Using VASP with PBE+rVV10L, we search for the biaxial strain in the (001) plane giving TiAg (P4/nmm) a density of 7.43 g/cm³, within 0.01 g/cm³. The available settings are -1.5, 0, +1.5 and +3 %, and runs are limited to these.

A first run at +3 % returns 7.35 g/cm³. It is known that stretching a crystal usually lowers its density. As the current value is too low, the search moves to +1.5 % and obtains 7.43 g/cm³. This lies within the tolerance of the target, so the search ends after two runs.